Goal: find the biaxial strain in the (0001) plane at which the volume per atom of Al2InN3 (P3m1) reaches 12.63 Å³, within 0.06 Å³. We run PET-MAD-S 1.6 calculations in UPET. The setup allows runs at -3, -1.5, 0, +1.5 and +3 % and at no other settings.

The run at 0 % gives 12.08 Å³. We know that stretching a crystal usually gives it more volume. With the value too low, the next setting is +3 %, and it returns 12.65 Å³. The result falls within the tolerance, and the search ends.